### Search among films that contain aluminium for a set electron affinity

The search covers 10 films that contain aluminium, and ends when a candidate with an electron affinity of 3.30 eV, within 0.05 eV, is found. Each PBE+D4 calculation is done in CP2K. The crystal structures were relaxed beforehand with PBE. The band gap of each candidate, known from earlier calculations, is listed below.

```
candidate,crystal structure,film,band gap (eV)
AlGa2As3(11-20),P3m1,6.1 Å,0.360
Al2CS(11-20),R-3m,6.4 Å,0.473
Al8BiSbAs4P2(11-20),–,"8 Å, Bi at the surface",0.934
AlGaO3(0001),R-3,4.5 Å,2.743
AlGa4P5(100),Imm2,7.8 Å,1.386
Al9SbAs2N6(100),–,"10 Å, Sb at the surface",1.315
Al4SbAsP2(010),Cm,10.1 Å,0.711
Al4InAs2P3(010),Cm,6.0 Å,0.457
AlAs(110),zinc blende,4.1 Å,1.983
AlHO2(110),Pnma,6.9 Å,3.138
```

The choice is guided by earlier results for films that contain aluminium: in these, the electron affinity is mostly smaller where the band gap is larger. First, AlGa2As3(11-20) is calculated: 4.64 eV. This is too high, so a crystal with a larger band gap is tried next: AlAs(110), whose band gap is 1.983 eV. It gives 3.78 eV. A straight line through the last two results puts the target at a band gap of about 2.889 eV. Of the candidates left, AlGaO3(0001) comes nearest (2.743 eV), and it gives 3.28 eV. The search is complete after three runs, as this is the crystal sought.